Setting the mean nearest-neighbour distance of Si3C (P3m1) by varying the biaxial strain in the (0001) plane

At which biaxial strain in the (0001) plane does the mean nearest-neighbour distance of Si3C (P3m1) come to 2.0443 Å, within 0.0010 Å? This is determined with PBEsol in GPAW. Calculations are available for 0, +0.8, +1.6 and +2.4 % only.

A first run at 0 % gives 2.0358 Å.

So far the value is too low. +1.6 % is tried next, since stretching a crystal usually moves its atoms apart. It gives 2.0464 Å.

Since the target is bracketed by the runs at 0 % and +1.6 %, the next run is made at +0.8 %, between the two. It yields 2.0406 Å.

The target of 2.0443 Å falls between the results for +0.8 % and +1.6 %, which are adjacent settings, yet neither result is within the tolerance. +1.6 % comes closest, at 2.0464 Å. A straight line between the two results gives about +1.31 %.